Which of 15 crystals of three elements has a bulk modulus of 42 GPa, to within 6 GPa? The bulk modulus is calculated for one candidate after another with PET-OMAD-S in UPET 0.3.1. Each candidate's volume per atom, taken from earlier calculations, appears in the following table.

| candidate | volume per atom (Å³) |
|---|---|
| Hf2SiGe3 (C2) | 16.904 |
| Ga2PN (P-4m2) | 15.352 |
| MgWS4 (P2/c) | 20.041 |
| Ge3SnSe4 (Cmmm) | 22.641 |
| Ta3AlC (Pm-3m) | 15.229 |
| BaGa2Au3 (P-3m1) | 21.707 |
| Hf3Bi2S3 (P-62m) | 23.326 |
| TlBiS2 (R-3m) | 26.052 |
| AlInAs2 (R3m) | 25.478 |
| Al3SbP2 (P3m1) | 23.025 |
| Al2InAs3 (P3m1) | 24.596 |
| LuTaO4 (C2/c) | 11.801 |
| AgGeAs (P4_2/mmc) | 21.971 |
| AlGaRu2 (P4/mmm) | 13.245 |
| ZrNb3C4 (Pm-3m) | 11.394 |

Guiding the choice is a rule from earlier results for crystals of three elements: as volume per atom rises, bulk modulus mostly falls.

For the first candidate, Hf2SiGe3, the bulk modulus comes out at 122 GPa. Too high. Next is Al3SbP2, whose volume per atom of 23.025 Å³ is larger, with a result of 69 GPa. Since the result is above the target, Al2InAs3 is chosen next for its larger volume per atom of 24.596 Å³. Its result is 62 GPa. Since the result is too high, TlBiS2 is chosen next for its larger volume per atom of 26.052 Å³, and it gives 43 GPa. This crystal is the one that was looked for, and the search ends here.